Identifying a crystal with a specified Grüneisen parameter among crystals of space group C2/m

The aim is to find which of 16 crystals of space group C2/m has a Grüneisen parameter of 1.32, within 0.03. The Grüneisen parameter is calculated for one candidate at a time with PET-OMAD-S in UPET. Earlier calculations provide the Debye temperature for all candidates, as listed below.

| candidate | elastic Debye temperature (K) |
|---|---|
| SrCaMg4Sb4 | 269 |
| CsK2La3S6 | 238 |
| AlGa2Cu3O6 | 489 |
| Ca6As2PI3 | 246 |
| TaAs2 | 362 |
| NbSb2 | 328 |
| NbP2 | 532 |
| AlIn2Cu3O6 | 429 |
| Ca6AsP2I3 | 255 |
| TaSb2 | 307 |
| Lu2Si2O7 | 445 |
| AlCu3Rh2O6 | 442 |
| NbAs2 | 397 |
| BaSrCd4As4 | 235 |
| ScGa2Cu3O6 | 457 |
| TaP2 | 453 |

Among crystals of space group C2/m, a higher Debye temperature has mostly gone together with a smaller Grüneisen parameter in earlier results, and the choice was made accordingly. Starting with Ca6As2PI3, the calculated Grüneisen parameter is 1.60. The value exceeds the target. Next is TaSb2, whose Debye temperature is higher, at 307 K. The result is 1.40. A straight line through the last two results puts the target at a Debye temperature of about 331 K. Of the crystals left, NbSb2 comes nearest, at 328 K, and gives 1.31. The result matches the target of 1.32, so this is the crystal sought. The search took three runs.